### Solving for the strain along [100] under uniaxial stress at which Ru2SiGe (P2_1) reaches a target volume per atom

We seek the strain along [100] under uniaxial stress at which Ru2SiGe (P2_1) has a volume per atom of 13.628 Å³, within 0.009 Å³. The calculations use PBEsol in Quantum ESPRESSO 7.5. The available settings are 0, +1.5, +3 and +4.5 %. No others can be used.

The search begins at 0 %. This gives 13.501 Å³.

The value so far is too low. We know that stretching a crystal usually gives it more volume. The next setting is therefore +3 %. It gives 13.623 Å³.

This is close enough. The search is complete after two runs.